Which of these 16 crystals that contain tungsten has a formation energy of -0.5365 eV/atom, within 0.0300 eV/atom? I answered this with PBEsol calculations in the unnamed code, one candidate after another.

Below is the volume per atom of each candidate, taken from earlier calculations.

```
candidate  structure  volume per atom (Å³)
Ta2WCN2         Amm2                 10.54
NbW2            Fmmm                 16.20
TiW3          P4/mmm                 15.55
TaW2CN2        P-6m2                 10.30
AlW2N       P6_3/mmc                 12.64
WPbS4         I4_1/a                 24.51
CoW2B2          Immm                 10.08
NbAlRhW         P4mm                 15.29
TiAlWC         P-6m2                 13.19
V3W           P4/mmm                 13.63
W2CO            P3m1                 11.99
Nb3Al2WC2       P3m1                 13.99
WAs2          I4/mmm                 17.67
CrAlWC        P6_3mc                 12.01
Pt2WMo5        P-4m2                 15.27
HfTi2WSi4       Pmm2                 15.29
```

Among crystals that contain tungsten, a larger volume per atom has mostly gone with a higher formation energy in earlier results, so I let that guide which candidate to try.

For W2CO, the first candidate, I get -0.2190 eV/atom.

To bring the value down I go to a smaller volume per atom: CoW2B2 at 10.08 Å³ gives -0.5283 eV/atom.

The result is close enough to -0.5365 eV/atom, which makes this the crystal I was after.